# Adjusting the biaxial strain in its plane to reach a target work function in ZrTiTe4 (single layer)

At which biaxial strain in its plane does the work function of ZrTiTe4 (single layer) reach 5.05 eV, within 0.01 eV? To answer this I ran calculations with LDA in VASP. The structures were not relaxed in these calculations but had been relaxed with PBEsol before. As it stands, we can compute results at -3, -1.5, 0, +1.5 and +3 % and at no other settings.

A first run at +1.5 % gave a value of 5.15 eV. Since the value was too high and the direction was not yet known, I made a second run at -1.5 %, obtaining 5.05 eV. With this result the target is met within the tolerance, after two runs.